## Worked exercise: finding the biaxial strain in the (10-10) plane that gives Hf8O13 (R-3) a chosen mean nearest-neighbour distance

We want the biaxial strain in the (10-10) plane at which Hf8O13 (R-3) has a mean nearest-neighbour distance of 2.060 Å. A deviation of up to 0.001 Å is acceptable. The calculations use PET-MAD-S 1.6+D3(BJ) in UPET. The calculations are limited to the settings -1.6, -0.8, 0, +0.8 and +1.6 %.

We begin at 0 %. The result is 2.066 Å.

The value so far is too high. We know that stretching a crystal usually moves its atoms apart. This tells us which side to search. The next setting is −1.6 %, and it gives 2.056 Å.

A straight line through the last two runs reaches the target at about −0.96 %. The nearest available setting is −0.8 %. It gives 2.061 Å.

This is within the tolerance. The search ends here.